### SrTe (rock salt): adjusting the biaxial strain in the (111) plane to obtain a set minimum direct gap

For SrTe (rock salt), the biaxial strain in the (111) plane was varied to bring the minimum direct gap to 2.25 eV, within 0.01 eV. Each run was a PBEsol calculation in the unnamed code. The only settings at which runs could be carried out were -3.6, -2.4, -1.2 and 0 %.

The first setting tried was 0 %, and the result was 2.33 eV. Since the first run had been at the end of the available settings and its value was too high, the remaining candidates all lay on one side. Running −2.4 % next gave 2.16 eV. A straight line through the last two runs reached the target at about −1.1 %. The nearest available setting was −1.2 %, which gave 2.25 eV. As this was close enough to 2.25 eV, the search was finished.

The table below gives every run that was made, in the order in which it was done.

```
strain (%)  minimum direct gap (eV)
0                              2.33
−2.4                           2.16
−1.2                           2.25
```